For Mo4Te6SeS (single layer), find the biaxial strain in its plane at which the film height comes to 10.48 Å within 0.04 Å. Each run is a calculation with PET-MAD-S 1.6 in UPET 0.3.1. At settings other than -3, -1.5, 0, +1.5 and +3 %, no runs are possible.

Run one is made at 0 % and gives 10.98 Å. Too high so far. A second run at -1.5 %, needed to see the direction, gives 11.18 Å. A straight line through the last two runs reaches the target at about +3.8 %. The nearest available setting is +3 %, which gives 10.51 Å. Since this lies within the tolerance of the target value, no further runs are needed.